## Screening crystals of four elements by elastic constant C44

Our target is an elastic constant C44 of 63 GPa, within 2 GPa, among 12 crystals of four elements. The elastic constant C44 is calculated one crystal at a time with SevenNet-l3i5 in SevenNet 0.13.0.

Here is the volume per atom for each candidate, taken from earlier calculations.

<table>
<tr><th>candidate</th><th>volume per atom (Å³)</th></tr>
<tr><td>LiNb4O5F (P4/mmm)</td><td>13.3</td></tr>
<tr><td>Zr2HfPb3O9 (P3m1)</td><td>15.1</td></tr>
<tr><td>La3Al2RuO9 (P4/mmm)</td><td>11.7</td></tr>
<tr><td>Mn2AgAuAs2 (P-4m2)</td><td>17.6</td></tr>
<tr><td>ZrTiPb2O6 (P4/mmm)</td><td>13.8</td></tr>
<tr><td>Cd2AuPtGe2 (R-3m)</td><td>21.9</td></tr>
<tr><td>BaPd2AsP (P4mm)</td><td>22.4</td></tr>
<tr><td>K2NbBiO6 (Fm-3m)</td><td>14.3</td></tr>
<tr><td>Al3InP2N2 (R3m)</td><td>16.2</td></tr>
<tr><td>ScGaIn2O6 (P-6m2)</td><td>12.6</td></tr>
<tr><td>Co2NiMoSi8 (R3m)</td><td>13.5</td></tr>
<tr><td>TiTaSiC (R3m)</td><td>13.4</td></tr>
</table>

The choice is guided by earlier results for crystals of four elements, in which those with a larger volume per atom mostly have a lower elastic constant C44.

The first candidate is ZrTiPb2O6, and its elastic constant C44 comes out as 69 GPa. Too high, so we move to a larger volume per atom and try K2NbBiO6 (14.3 Å³), which gives 64 GPa. This crystal meets the target, and we stop after two runs.